**Finding the pressure that gives H3C4S2NO (P-1) a chosen minimum direct gap**

The question is: what pressure brings the minimum direct gap of H3C4S2NO (P-1) to 0.95 eV, to within 0.02 eV? The calculations use rVV10 in the unnamed code. Runs can be done at 0, 1.5, 3 and 6 GPa, and at no other setting.

Run 1 is at 0 GPa and gives 1.10 eV. The result of the first run, made at the edge of the range of settings, was above the target. This leaves settings on one side only. Of these, 1.5 GPa is run next, with the result 0.94 eV. No further runs are needed, because this value is within the tolerance. In total, the search took two runs.